The aim is a crystal among 16 crystals with the half-Heusler structure whose minimum optical phonon frequency is 133.1 cm⁻¹, within 2.0 cm⁻¹. The minimum optical phonon frequency is obtained with PET-OMat-S in UPET for one candidate after another.

Earlier calculations provide the mean nearest-neighbour distance of all candidates. They are listed here.

```
candidate	mean nearest-neighbour distance (Å)
TaAlPt	2.63
HfAlPd	2.68
MgMnBi	2.86
YPdBi	2.92
LuPdSb	2.82
LaNiSb	2.87
VWSi	2.56
HfPtGe	2.67
HfMoSi	2.67
HfPtSi	2.64
ZrPtGe	2.69
MnPtSn	2.69
WMoSi	2.59
HfPtSn	2.76
TaFeSb	2.58
CoRuSi	2.38
```

Among crystals with the half-Heusler structure, a larger mean nearest-neighbour distance has mostly gone with a lower minimum optical phonon frequency in earlier results. The search uses this to pick the next candidate. First, HfPtGe is calculated: 161.1 cm⁻¹. Too high, so the search moves to a larger mean nearest-neighbour distance. LuPdSb, with 2.82 Å, gives 133.7 cm⁻¹. This is the crystal that was looked for, and the search ends.